We ask at which strain along [010] under uniaxial stress the transverse strain of SnSeS (C2/m) reaches 0.47 %, within 0.06 %. PBE+D3(BJ) calculations in VASP 6.6.1 answer this. Calculations are available only at -2, -1, +1 and +2 %.

Run one uses +2 % and gives -0.64 %. So far the value is too low. The next setting is +1 %, chosen because a crystal that is stretched in one direction usually shrinks across it. It gives -0.32 %. A linear estimate from the last two runs gives about -1.5 %. We run at -1 %, the closest setting, and obtain 0.30 %. A straight line through the last two runs reaches the target at about -1.5 %. The nearest available setting is -2 %. It gives 0.59 %. Results for -2 % and -1 % enclose the target of 0.47 %. These settings are neighbours, and both miss the tolerance. The best result is 0.59 %, for -2 %. Interpolating linearly gives an estimate of about -1.6 %.